Screening crystals of space group F-43m that contain lead for a chosen maximum atomic spin moment

In this example we search 9 crystals of space group F-43m that contain lead for a maximum atomic spin moment of 3.57 μB, allowing 0.05 μB, and we calculate the maximum atomic spin moment of one candidate at a time with PBEsol in GPAW 26.7.0. Earlier calculations provide the mean nearest-neighbour distance for each of the candidates, and we collect these values in the table that follows.

<table>
<tr><th>candidate</th><th>mean nearest-neighbour distance (Å)</th></tr>
<tr><td>BaFePbBiO6</td><td>2.119</td></tr>
<tr><td>SrNbCrPbO6</td><td>2.123</td></tr>
<tr><td>SrFePbBiO6</td><td>2.105</td></tr>
<tr><td>BaNbCrPbO6</td><td>2.148</td></tr>
<tr><td>CaNbCrPbO6</td><td>2.108</td></tr>
<tr><td>CaFePbBiO6</td><td>2.096</td></tr>
<tr><td>MnNiRhPb</td><td>2.691</td></tr>
<tr><td>MnAgPtPb</td><td>2.846</td></tr>
<tr><td>TiCuPbH6</td><td>1.846</td></tr>
</table>

Within crystals of space group F-43m that contain lead, earlier results show that a larger maximum atomic spin moment is mostly found together with a larger mean nearest-neighbour distance, and we let this guide the choice.

Beginning with SrNbCrPbO6, we find a maximum atomic spin moment of 2.51 μB. To raise the result, a candidate with a larger mean nearest-neighbour distance is selected: MnNiRhPb (2.691 Å), giving 3.55 μB. This crystal thus meets the target of 3.57 μB within the tolerance, and the search is complete after two runs.